### Finding a crystal with a given density of states near the Fermi level among crystals that contain ruthenium

One candidate at a time, the density of states near the Fermi level is calculated with PBEsol in SIESTA until one of 9 crystals that contain ruthenium gives 0.33 states/eV per atom within 0.02 states/eV per atom. Known in advance for all candidates: the mean atomic mass.

\begin{tabular}{lrr}
\hline
candidate & structure & mean atomic mass (u) \\
\hline
CoNiPtRu & Pmmm & 103.44 \\
TiRuBi2O6 & P4/mmm & 66.29 \\
FeRu2Sn & Heusler & 94.17 \\
Ba2SrRuSe6 & R-3 & 93.72 \\
Ba2ZrRuO6 & Fm-3m & 56.29 \\
TiTaRu2 & P4/mmm & 107.74 \\
AuRuGe2 & Pmn2\_1 & 110.82 \\
Ru2SiGe3 & P3m1 & 74.69 \\
Ba2NbRuO6 & P4/mmm & 56.46 \\
\hline
\end{tabular}

Earlier results for crystals that contain ruthenium show that a higher mean atomic mass mostly goes with a higher density of states near the Fermi level. This guides the choice of the next candidate.

Starting with CoNiPtRu, the density of states near the Fermi level comes out as 1.61 states/eV per atom.

The result is too high. The next candidate is Ba2ZrRuO6, with a lower mean atomic mass of 56.29 u. It gives 0.26 states/eV per atom.

Linear estimate from the last two results: mean atomic mass about 58.73 u. Closest remaining candidate Ba2NbRuO6 (56.46 u) gives 0.32 states/eV per atom.

The target was 0.33 states/eV per atom, and this crystal meets it. Search stopped after three runs.